At which pressure does the mean nearest-neighbour distance of Al12CuIr3 (Pmm2) come to 2.499 Å? The tolerance is 0.003 Å. Runs are done with PET-OMat-S in UPET 0.3.1. The choice is limited to 0, 2.5, 5 and 10 GPa. Runs at other settings are not possible.

First setting 0 GPa. The value comes out as 2.515 Å.

The result is too high. From physics, pressure usually brings the atoms closer together. That points to 2.5 GPa as the next setting. 2.5 GPa gives 2.499 Å.

The value is within the tolerance. The target was 2.499 Å. Runs made: two runs.